## Setting the volume per atom of SiGePb2N4 (P3m1) through the choice of biaxial strain in the (0001) plane

For SiGePb2N4 (P3m1), which biaxial strain in the (0001) plane brings the volume per atom to 15.924 Å³, within 0.040 Å³? Each trial is a PET-OMat-S+D3(BJ) calculation in UPET 0.3.1. The available settings are -1, 0, +1 and +2 %. There are no runs at any other setting.

The first calculation, at 0 %, yields 15.631 Å³. Current value: too low. The physics says that stretching a crystal usually gives it more volume, so the next setting is +2 %, and it yields 16.215 Å³. Draw a straight line through the last two points: it hits the target near +1.0 %. We take +1 %, the closest setting, and get 15.923 Å³. Inside the tolerance. The search finishes after three runs.